At which strain along the line at right angles to a shortest lattice vector under uniaxial stress does the band gap of Sb2S2O (single layer) reach 1.938 eV, within 0.004 eV? We answer this with calculations using LDA in GPAW 26.7.0. The atomic positions and cells had already been relaxed with r2SCAN. The calculations can be done only at 0, +1.2, +2.4 and +4.8 %.

At 0 %, the first run gives 1.850 eV. The first run was made at an extreme setting. Its result was too low. That leaves only the settings on one side. The next choice is +2.4 %, which gives 1.903 eV.

A straight line through the last two runs reaches the target at about +4.0 %. The nearest available setting is +4.8 %. It gives 1.938 eV. This result matches 1.938 eV within the tolerance. So the search is complete.